# Dependence of the uniaxial stress of Mn2As (P4/nmm) on strain along [110] under uniaxial stress

For Mn2As (P4/nmm), the strain along [110] under uniaxial stress that gives a uniaxial stress of -2.687 GPa within 0.500 GPa is determined with PBEsol, using VASP 6.6.1. No settings other than -2.4, -1.2, +1.2 and +2.4 % can be used for runs.

A value of 4.877 GPa results from the initial run at +2.4 %. Because more stretching needs more tensile stress, and the value so far is too high, the search was moved to +1.2 %. A value of 2.540 GPa was found. By linear estimate, the target should be reached at about -1.5 %. The next run is therefore made at -1.2 %, which gives -2.772 GPa. This is within the tolerance, and the search ends after three runs.